Locating the pressure at which ZrTiO4 (P-4m2) attains a given lattice parameter a

We sought the pressure at which the lattice parameter a of ZrTiO4 (P-4m2) reaches 3.4305 Å to within 0.0020 Å, using PBEsol calculations in Quantum ESPRESSO. Runs are available at 0, 3, 6 and 12 GPa and at no other settings.

The first run was performed at 0 GPa and gave 3.4801 Å. It is known that pressure usually shortens the lattice parameters. With the current value too high, the search moved to 6 GPa, where the result was 3.4545 Å. The last two results, joined by a straight line, point to about 11.6 GPa. A calculation at the nearest available setting, 12 GPa, gave 3.4314 Å. The result is within the tolerance, and no further runs were needed. In total the search took three runs.